### Matching a wanted formation energy among crystals that contain magnesium

My aim was a crystal with a formation energy of -0.76 eV/atom, within 0.06 eV/atom, chosen from 15 crystals that contain magnesium. I calculated each candidate's formation energy in turn with PBE+D3(BJ) in SIESTA.

I started from earlier calculations, which provide the mean nearest-neighbour distance of every candidate, as listed below.

```
candidate	structure	mean nearest-neighbour distance (Å)
MgTe	wurtzite	2.79
MgZnCdHgTe4	I-4	2.72
MgZnO2	R3m	1.98
MgZn6CdO8	Cm	2.00
Mg2GeH2O5	Imm2	1.54
Mg4Cd2Te3Se2S	Cm	2.62
Mg4CdS5	R3m	2.46
MgSnO3	R32	2.06
MgZnO2	I-42d	1.96
MgCdCl4	C2/m	2.55
MgZnCd2Se4	P1	2.55
MgGeO3	R32	1.96
Mg2ZnHgTe3Se	Pm	2.64
MgZn6CdS8	P-42m	2.37
Mg3P2O8	P2_1/c	1.66
```

To pick the next candidate, I leaned on a pattern seen in earlier results for crystals that contain magnesium: where the mean nearest-neighbour distance is larger, the formation energy is mostly higher as well.

I started with MgCdCl4, which gives -1.70 eV/atom. The result is below the target, so I picked MgTe, whose mean nearest-neighbour distance is larger at 2.79 Å. It gives -0.79 eV/atom. So this is the crystal the search was meant to find.